This search looks for the strain along [001] under uniaxial stress that brings the volume per atom of Al (fcc) to 16.530 Å³, to within 0.010 Å³, using PBE in VASP. Because runs can only be performed at -2, -1, 0, +1 and +2 %, the question comes down to choosing among these settings.

At 0 %, the opening run comes out at 16.465 Å³.

It is known that stretching a crystal usually gives it more volume. Since the value found so far is too low, the search shifts accordingly to +1 %, where the result is 16.527 Å³.

The result sits close enough to the target to count as a hit, and the search finishes after two runs.